I looked for the biaxial strain in the (001) plane at which WMo (CsCl type) has a Fermi velocity of 6.325 ×10⁵ m/s, allowing 0.020 ×10⁵ m/s either way, and used PBEsol in FLEUR MaX-R8.1 for every run. All structures come from an earlier relaxation with r2SCAN, and I used them as they were. The settings are limited to -1, 0, +1 and +2 %, so any run has to use one of them.

The first run, at 0 %, gave 6.298 ×10⁵ m/s. The value is too low, and one run alone does not show the direction. A second run at +1 % gave 6.155 ×10⁵ m/s. Wrong direction. On the other side, at -1 %, I got 6.338 ×10⁵ m/s. Since this lies within the tolerance, no further runs were needed. The search took three runs in total.

The table below lists every run described above, in the order in which I made them.

\begin{tabular}{lr}
\hline
strain (\%) & mean Fermi velocity (×10⁵ m/s) \\
\hline
0 & 6.298 \\
1 & 6.155 \\
-1 & 6.338 \\
\hline
\end{tabular}